**A crystal with a chosen formation energy among crystals that contain phosphorus**

Which of 11 crystals that contain phosphorus has a formation energy of -1.30 eV/atom, within 0.06 eV/atom? We calculate the formation energy for one candidate at a time, using LDA in SIESTA 5.4.2.

For each candidate, the volume per atom is already known from earlier calculations. The table shows these values.

\begin{tabular}{lrr}
\hline
candidate & structure & volume per atom (Å³) \\
\hline
SiGe2P4 & P2\_1/m & 22.37 \\
AlGa2AsP2 & Imm2 & 20.75 \\
TiPN3 & Amm2 & 12.60 \\
Ga4SbP3 & Amm2 & 21.80 \\
Ga3BiP2 & I-4m2 & 23.25 \\
TlP & CsCl type & 21.37 \\
TaNbP2 & Pc & 15.26 \\
Ga2BP3 & Imm2 & 16.70 \\
TlBAsP & R3m & 19.55 \\
ZnGeAsP & I2\_12\_12\_1 & 20.93 \\
AlGa4AsP4 & R3m & 20.41 \\
\hline
\end{tabular}

Earlier results for crystals that contain phosphorus show a trend. Those with a larger volume per atom mostly have a higher formation energy. I used this to choose the next candidate. The search begins with SiGe2P4. Its formation energy is 0.23 eV/atom. Since the result is too high, we look for a smaller volume per atom. TiPN3 has 12.60 Å³. Its result is -1.32 eV/atom. This is within the tolerance. So this crystal is the one, found after two runs.